Question: which biaxial strain in the (010) plane brings the effective electron mass of Sc2SiGeO7 (Cm) to 2.474 mₑ, within 0.010 mₑ? Method: PBE in Quantum ESPRESSO 7.5. Runs are available only at 0, +0.8, +1.6 and +2.4 %.

First run: 2.622 mₑ at +2.4 %.
The search began at the end of the range. That first value was too high. So the remaining settings all lie on one side. Next comes +1.6 %, which gives 2.504 mₑ.
The last change moved the value the right way. Going further, to 0 %, gives 2.378 mₑ.
The target lies between the results at 0 % and +1.6 %. The next run is at +0.8 %, between the two. It gives 2.441 mₑ.
The target of 2.474 mₑ is bracketed by +0.8 % and +1.6 %. These are adjacent settings. Neither result lies within the tolerance. +1.6 % gives the closest value, 2.504 mₑ. On a straight line between the two, the target is reached at about +1.22 %.